To find a maximum zone-centre phonon frequency without LO shift of 488.1 cm⁻¹, within 10.0 cm⁻¹, among 12 crystals that contain titanium, we evaluate the candidates one at a time with vdW-DF-cx in SIESTA. The following table gives the known mean atomic mass of all candidates.

```
candidate          structure  mean atomic mass (u)
BaTiO3      cubic perovskite                    47
TiSn                P6_3/mmc                    83
TiPbSb2                  R3m                   125
TiPbSeO2              P4/mmm                    73
TiCu                 WC type                    56
TiO2                fluorite                    27
TiZnCu2Se4             I-42m                    70
PbTiO3      cubic perovskite                    61
Ti3InN                 Pm-3m                    54
TiN                rock salt                    31
TiSi2               fluorite                    35
TiSe2              CdI2 type                    69
```

For crystals that contain titanium, earlier results link a higher mean atomic mass to a lower maximum zone-centre phonon frequency without LO shift in most cases, and the search relies on this link. The first candidate is Ti3InN, and its maximum zone-centre phonon frequency without LO shift is 592.5 cm⁻¹. To bring the result down, the next candidate is TiPbSeO2, whose mean atomic mass of 73 u is higher. It gives 357.2 cm⁻¹. A linear estimate calls for a mean atomic mass of about 62 u. The nearest candidate still untried is PbTiO3, at 61 u, and its result is 493.7 cm⁻¹. This matches the target of 488.1 cm⁻¹, and the search stops after three runs.